Here it is shown how the biaxial strain in the (001) plane can be found at which the density of NbP (I4_1md) equals 6.477 g/cm³ to within 0.010 g/cm³. Each run is a calculation with PET-MAD-S 1.6 in UPET. The choice of settings is limited, since a run can be set up only at -3, -2, -1 and 0 %.

At 0 %, the first run gives 6.435 g/cm³. A value that is too low has been obtained. As stretching a crystal usually lowers its density, the next run is made at -1 %. This run yields 6.504 g/cm³. No available setting gives a result within the tolerance. The target, 6.477 g/cm³, falls between the results of -1 % and 0 %, which are adjacent settings. Of these, -1 % comes closest, with 6.504 g/cm³. If a straight line is drawn between the two results, it meets the target at roughly -0.6 %.